Tuning the density of LuNi4P2 (P4_2/mnm) by biaxial strain in the (100) plane

This entry tracks a search for the biaxial strain in the (100) plane that brings the density of LuNi4P2 (P4_2/mnm) to 8.90 g/cm³, within 0.01 g/cm³, using MACE-MPA-0 calculations in MACE. Calculations are available only at the following settings: -0.75, 0, +0.75 and +1.5 %.

A first calculation at +1.5 % yields 8.71 g/cm³. The value so far is too low. Since stretching a crystal usually lowers its density, the next setting to try is 0 %, which gives 8.83 g/cm³. A straight line through the last two runs reaches the target at about -0.88 %. The nearest available setting is -0.75 %, which gives 8.90 g/cm³. That is close enough to the target of 8.90 g/cm³, and the search ends.

The table below lists every run described above, in the order in which they were made.

```
strain (%)  density (g/cm³)
1.5                    8.71
0                      8.83
-0.75                  8.90
```